This section determines, by SevenNet-l3i5 calculations in SevenNet, the thickness of a film with (11-20) faces that brings the mean nearest-neighbour distance of GaN (wurtzite) to 1.890 Å with a tolerance of 0.002 Å. The available runs are restricted to 4.8, 8, 11.1 and 14.3 Å.

The search begins at 14.3 Å, where the value is 1.933 Å. The first run was made at one end of the range of settings, and its value came out too high. Only settings on one side of it therefore remain, so 8 Å was run next, giving 1.915 Å. The step helped but fell short, and so 4.8 Å, beyond it, is tried next. It gives 1.891 Å. That lies within tolerance of the target of 1.890 Å, and the search stops after three runs.